# Mean nearest-neighbour distance of AlN (wurtzite) as a function of thickness of a film with (10-10) faces

The task is to find the thickness of a film with (10-10) faces at which the mean nearest-neighbour distance of AlN (wurtzite) reaches 1.872 Å, within 0.002 Å. MACE-MPA-0 calculations in MACE provide the answer. We can run calculations only at 8.1, 10.8, 13.6 and 16.3 Å.

Starting at 10.8 Å, the result is 1.857 Å.

Too low. Since one point does not fix the direction, a second run at 8.1 Å follows and yields 1.841 Å.

The direction is wrong. A run on the other side, at 16.3 Å, yields 1.873 Å.

This is close enough to 1.872 Å to meet the tolerance, so no further runs follow.